## Data for Os (hcp): mean nearest-neighbour distance against pressure

The pressure at which the mean nearest-neighbour distance of Os (hcp) comes to 2.6731 Å, within 0.0007 Å, is sought. Calculations were performed with PBE in CP2K 2026.2. No settings other than 0, 2.5, 5 and 7.5 GPa were considered in the calculations.

The value obtained in the first run, at 0 GPa, is 2.6832 Å. The next run used 5 GPa, which gave 2.6732 Å. This setting was chosen on the side indicated by physics, since pressure usually brings the atoms closer together and the preceding value was too high. This value lies within the tolerance, so the search was concluded after two runs.